**Target mean nearest-neighbour distance among crystals of three elements**

I look among 13 crystals of three elements for one with a mean nearest-neighbour distance of 2.46 Å within 0.03 Å, calculating each candidate in turn with PET-OMat-S in UPET 0.3.1. The mean atomic mass of each candidate is already known and is listed below.

```
candidate  structure  mean atomic mass (u)
TiNb3C2           Cm                    58
Fe2WB4          Immm                    48
BaFe2S3         Cmcm                    58
Ni3RuSi8        Cmmm                    42
AlAgSe2          R3m                    73
ZnSnO3           R3c                    46
Ti5C2N3         C2/m                    31
ZrMoC2         P-6m2                    53
Ge2SnPb        P-4m2                   118
Al5CoCu           Cm                    37
GaAlSb2         C222                    85
CuHg2Sn      Heusler                   146
GaIn2N3        P-3m1                    57
```

Among crystals of three elements, those with a higher mean atomic mass have mostly shown a larger mean nearest-neighbour distance in earlier results. I relied on this when selecting candidates. I start with Ni3RuSi8, whose mean nearest-neighbour distance comes out at 2.36 Å. Too low, so next comes ZrMoC2 with a higher mean atomic mass of 53 u, giving 2.22 Å. The result for ZrMoC2 moved away from the target, against the rule of thumb, so the mean atomic mass is not all that counts. I continue the search. Since the value is below the target, I choose AlAgSe2, whose mean atomic mass is higher at 73 u. Its result is 2.44 Å. This is the crystal I was looking for.